Which share of Sn replaced by Pb brings the density of states near the Fermi level of SiGeSn (Ima2) to 0.125 states/eV per atom, give or take 0.009 states/eV per atom? The calculations below, done with PBEsol in VASP 6.6.1, settle it. The available runs are at 0, 25, 50, 75 and 100 %, and computing at any other setting was not possible.

A first run at 50 % yields 0.227 states/eV per atom. That is too high, and one run doesn't show which way to go, so the second run is at 0 %. It gives 0.122 states/eV per atom. This one is within tolerance: 0.122 states/eV per atom at 0 %. That makes two runs in all. By interpolation between the runs, the setting for exactly 0.125 states/eV per atom is near 1.4 %.